The question for TiTaRu2 (P4/mmm) is which pressure puts its lattice parameter a at 3.065 Å, allowing 0.002 Å either way. We find out with PBEsol calculations in Quantum ESPRESSO 7.5. Only the settings 0, 2, 4 and 8 GPa were available for the calculations.

Starting with 0 GPa, we get 3.073 Å. The value so far is too high. Since pressure usually shortens the lattice parameters, the next setting should lie on the side that corrects this, so we try 4 GPa, which gives 3.056 Å. A linear estimate from the last two runs puts the target near 1.9 GPa, so we run at 2 GPa, the closest setting available, and get 3.064 Å. With this result inside the tolerance, we can stop the search.